## Finding the pressure that gives Ta2O5 (Cmmm) the wanted lattice parameter a

Goal: find the pressure at which Ta2O5 (Cmmm) has a lattice parameter a of 3.8893 Å, give or take 0.0020 Å. Method: vdW-DF2 in SIESTA 5.4.2. The settings we could run are 0, 1.5, 3, 4.5 and 6 GPa. Nothing in between was computed.

Starting at 0 GPa gives 3.8951 Å.

Pressure usually shortens the lattice parameters. Given that the value is too high, 1.5 GPa is the sensible next setting, and it gives 3.8847 Å. No setting hits the target. 0 GPa and 1.5 GPa are neighbours and their results bracket 3.8893 Å, yet both fall outside the tolerance. Best of the two is 1.5 GPa at 3.8847 Å. Interpolating linearly, the target would be reached near 0.8 GPa.